Sought: the pressure that gives MgSiO3 (R-3) a density of 3.68 g/cm³, within 0.01 g/cm³. All runs were made with PBE in Quantum ESPRESSO. No settings other than 0, 3, 6, 9 and 12 GPa were considered in the calculations.

A first run is made at 3 GPa. It gives 3.73 g/cm³.

The next run used 0 GPa, which gave 3.68 g/cm³. This setting was chosen on the side indicated by physics, since pressure raises the density and the preceding value was too high. The deviation from the target is within the tolerance. The search was therefore closed.